Which of 12 crystals that contain sulfur has an effective electron mass of 0.33 mₑ, within 0.02 mₑ? We calculate the effective electron mass for one candidate at a time with PBEsol in the unnamed code. The following table gives the minimum direct gap of the candidates, taken from earlier calculations.

```json
[
  {"candidate": "K2GaInS4 (I-4)", "minimum direct gap (eV)": 2.18},
  {"candidate": "Li2ZnSiSe2S2 (C2)", "minimum direct gap (eV)": 2.31},
  {"candidate": "Zn6TeSe3S2 (P2)", "minimum direct gap (eV)": 0.48},
  {"candidate": "Mg2Zn4Te3S3 (Cm)", "minimum direct gap (eV)": 0.68},
  {"candidate": "Lu4S5O (C2)", "minimum direct gap (eV)": 2.36},
  {"candidate": "ZnCuAgSiS4 (I-4)", "minimum direct gap (eV)": 1.09},
  {"candidate": "In3BiS6 (P2_1/m)", "minimum direct gap (eV)": 1.53},
  {"candidate": "LiAlS2 (P6_3/mmc)", "minimum direct gap (eV)": 2.31},
  {"candidate": "Be3CdSeS3 (R3m)", "minimum direct gap (eV)": 0.98},
  {"candidate": "LaSc2S4Cl (P4/mmm)", "minimum direct gap (eV)": 0.68},
  {"candidate": "Cu2SeC2SN2 (Pm)", "minimum direct gap (eV)": 2.06},
  {"candidate": "Be2AlCuS4 (I-42m)", "minimum direct gap (eV)": 2.32}
]
```

Within crystals that contain sulfur, earlier results show that the effective electron mass is mostly larger when the minimum direct gap is larger. Candidates are chosen with this in mind.

We start with LiAlS2 and obtain an effective electron mass of 0.50 mₑ.

The value is too high. K2GaInS4, with a smaller minimum direct gap of 2.18 eV, comes next and gives 0.33 mₑ.

This is the crystal the search was looking for.